Locating the biaxial strain in the (10-10) plane at which SiGe (P-6m2) reaches a target density

We search for the biaxial strain in the (10-10) plane at which the density of SiGe (P-6m2) reaches 3.964 g/cm³ within 0.004 g/cm³, using PBEsol calculations in GPAW. The available settings are limited to -1.5, -1, -0.5 and 0 %.

The first run, at -0.5 %, gives 3.933 g/cm³.

So far the result is too low. From physics, stretching a crystal usually lowers its density. This points to -1 %, and the run gives 3.963 g/cm³.

This value is within the tolerance, which ends the search.